How the biaxial strain in the (10-10) plane is chosen to give LiPrTl2 (R-3m) a wanted mean nearest-neighbour distance

The task is to find the biaxial strain in the (10-10) plane at which LiPrTl2 (R-3m) has a mean nearest-neighbour distance of 3.1005 Å, within 0.0070 Å. For this, calculations are made with MACE-MPA-0 in MACE. Runs are restricted to a fixed set of settings, namely -3.6, -2.4, -1.2 and 0 %.

A value of 3.2533 Å is found in the first run, which is made at 0 %. So far the result is too high. It is known that stretching a crystal usually moves its atoms apart. Accordingly, -1.2 % is tried next, and 3.2052 Å is obtained. If a straight line is drawn through the last two results, the target is reached at about -3.8 %. The run is made at the nearest available setting, -3.6 %, and gives 3.1045 Å. This is within the tolerance, so the search is complete.